The question is at which strain along [001] under uniaxial stress the Fermi velocity of Sn (I4_1/amd) comes to 13.051 ×10⁵ m/s, within 0.010 ×10⁵ m/s. The runs use r2SCAN in VASP. Runs are possible only at -1, -0.5, 0, +0.5 and +1 %.

First run at 0 %. Result: 13.194 ×10⁵ m/s. The value is too high. One run does not show the direction. A second run at +0.5 % gives 13.123 ×10⁵ m/s. A straight line through the last two runs reaches the target at about +1.01 %. The nearest available setting is +1 %. It gives 13.050 ×10⁵ m/s. The run at +1 % gives 13.050 ×10⁵ m/s. This meets the target of 13.051 ×10⁵ m/s. Total: three runs.

All runs described above are given below, in order.

```json
[
  {"strain (%)": 0, "mean Fermi velocity (×10⁵ m/s)": 13.194},
  {"strain (%)": 0.5, "mean Fermi velocity (×10⁵ m/s)": 13.123},
  {"strain (%)": 1, "mean Fermi velocity (×10⁵ m/s)": 13.050}
]
```